**Locating the strain along [0001] under uniaxial stress at which Co3IrSi4 (R3) attains a target maximum zone-centre phonon frequency without LO shift**

For Co3IrSi4 (R3), we seek the strain along [0001] under uniaxial stress that yields a maximum zone-centre phonon frequency without LO shift of 410.57 cm⁻¹ to within 1.00 cm⁻¹, by means of PBE calculations in the unnamed code. The settings considered here are limited to -1, 0, +1 and +2 %.

At 0 %, the first run returns 417.67 cm⁻¹. The value is too high. Since one run alone does not show which way to proceed, a further run is made at -1 %, which yields 426.24 cm⁻¹.

A straight line through the last two runs reaches the target at approximately +0.8 %. The nearest available setting, +1 %, gives 410.27 cm⁻¹. This value meets the target within the tolerance, and no further calculations are required.

The table below collects every run reported here, in the sequence in which it was performed.

\begin{tabular}{lr}
\hline
strain (\%) & max. phonon at Γ, no LO shift (cm⁻¹) \\
\hline
0 & 417.67 \\
-1 & 426.24 \\
1 & 410.27 \\
\hline
\end{tabular}